**Finding the pressure at which PbSe (rock salt) reaches a given mean nearest-neighbour distance**

For PbSe (rock salt), the pressure was sought at which the mean nearest-neighbour distance equalled 3.0486 Å to within 0.0030 Å. The runs used r2SCAN in GPAW. The workflow allowed runs at 0, 1, 2 and 4 GPa and at no other settings.

The search began at 0 GPa, which gave 3.0850 Å.

At this point the result was too high. It is known that pressure usually brings the atoms closer together. The search therefore moved to 2 GPa, which gave 3.0486 Å. With the result within the tolerance around the target of 3.0486 Å, the search was complete after two runs.